The biaxial strain in the (001) plane at which SiGeO4 (P2_1/c) reaches a target mean nearest-neighbour distance

We ask at which biaxial strain in the (001) plane the mean nearest-neighbour distance of SiGeO4 (P2_1/c) reaches 1.8324 Å, within 0.0003 Å. We answer this with rigid-ion Morse calculations in LAMMPS 22 Jul 2025. Calculations are available only at 0, +0.75, +1.5 and +2.25 %.

The first run, at +0.75 %, gives 1.8316 Å.

This value is too low. One run does not show the direction, so we try 0 %. It gives 1.8331 Å. Settings 0 % and +0.75 % are adjacent, and their results enclose the target of 1.8324 Å. Neither is within the tolerance. The search therefore ends without a match. The nearest result is 1.8331 Å, obtained with 0 %. Interpolation suggests about +0.35 %.